Finding the pressure that gives Ba2TaBiO6 (R-3) the wanted density

This page tracks a search: what pressure brings the density of Ba2TaBiO6 (R-3) to 8.11 g/cm³, to within 0.03 g/cm³? The calculations use PBEsol in VASP. Only 0, 3, 6, 9 and 12 GPa are available as settings for the runs.

The first run, at 3 GPa, gives 8.30 g/cm³. With the value too high, we turn to 0 GPa, because pressure raises the density. This run gives 8.13 g/cm³. This lies within the tolerance, so the search stops here after two runs.